### Search over strain along [1-100] under uniaxial stress for a target transverse strain of ZrMnO3 (R-3)

Using LAMMPS with rigid-ion Morse, we change the strain along [1-100] under uniaxial stress for ZrMnO3 (R-3) until its transverse strain lies within 0.050 % of -0.244 %. Only -1.6, -0.8, +0.8 and +1.6 % are available as settings for the runs.

The first run, at -1.6 %, gives 0.533 %. So far the result is too high, and a crystal that is stretched in one direction usually shrinks across it. The search therefore moves to -0.8 % and obtains 0.261 %. From a straight line through the last two points, the target lies at about +0.69 %. At +0.8 %, the nearest available setting, the run gives -0.267 %. That meets the target -0.244 % within the tolerance. Search complete after three runs.